Problem: which of 10 crystals of space group P-6m2 has a longitudinal speed of sound of 3.4 km/s, within 0.1 km/s? The longitudinal speed of sound is calculated with PET-OMat-S in UPET, one candidate at a time.

Earlier calculations give the following values of mean nearest-neighbour distance for the candidates.

```
candidate   mean nearest-neighbour distance (Å)
FeNi2                                    2.4934
Al2AgSn2Sb                               2.9216
LiLaAg                                   2.9688
Co3Pd                                    2.4889
RbKSr6                                   4.2872
TiNi6Si4                                 2.3026
NbCo6W                                   2.5001
Ta4Cr3WN8                                2.1315
BaSc2Zr                                  3.2158
Al3Ru3W2                                 2.6874
```

For crystals of space group P-6m2, earlier results suggest that a larger mean nearest-neighbour distance mostly comes with a lower longitudinal speed of sound. The candidates are picked with this in mind.

The first candidate is Co3Pd, with a longitudinal speed of sound of 5.5 km/s. The result lies above the target, so BaSc2Zr, whose mean nearest-neighbour distance is larger at 3.2158 Å, is tried. It gives 3.4 km/s. This is the crystal that was looked for, so the search ends here.